# Finding the pressure that gives HfTi2NiSi4 (Pm) a chosen lattice parameter c

At which pressure does the lattice parameter c of HfTi2NiSi4 (Pm) reach 6.12 Å, to within 0.05 Å? We answer this with PET-OMat-S calculations in UPET. Runs are possible only at the following settings: 0, 5, 10, 15 and 20 GPa.

At 15 GPa, the first result is 6.00 Å. The value so far is too low. Since pressure usually shortens the lattice parameters, the next run uses 10 GPa, which gives 6.14 Å. That is close enough to the target of 6.12 Å, and the search stops.